### Finding a crystal with a given density of states near the Fermi level among crystals that contain cadmium

The task: find one of 12 crystals that contain cadmium whose density of states near the Fermi level is 0.35 states/eV per atom, within 0.02 states/eV per atom. We calculate candidates one by one with SCAN in VASP 6.6.1. We take the structures as relaxed with PBE. Each candidate comes with a known mean atomic mass, listed below.

```
candidate   structure  mean atomic mass (u)
CdPbH4         P4/mmm                  53.9
ZnCdSi          P-6m2                  68.6
Cd2AgAuBi2        R3m                 157.9
Rb2HfCdSe4      P-6m2                  97.2
CdHg3Te2S2     P4/mmm                 129.2
Cd2PbP2         P-4m2                  98.8
Cd3Pb3B2C2      P-6m2                 100.4
TaCdSb2          P3m1                 134.2
In2CdGeO6       P-6m2                  51.1
CdSnO2         P4/mmm                  65.8
MnCdO2         P4/mmm                  49.8
InCdAgSb2      Cmc2_1                 115.7
```

Earlier results for crystals that contain cadmium show that those with a higher mean atomic mass mostly have a higher density of states near the Fermi level. We use this to guide the choice.

Cd3Pb3B2C2 goes first. It gives 0.39 states/eV per atom. Too high. Rb2HfCdSe4 has a lower mean atomic mass, 97.2 u. Its result is 0.51 states/eV per atom. Against expectation, Rb2HfCdSe4 takes us further from the target. Other factors besides the mean atomic mass matter. We keep searching. We need a lower value, so we move to a lower mean atomic mass. ZnCdSi has 68.6 u and gives 0.37 states/eV per atom. This is within the tolerance of the target, and the search stops after three runs.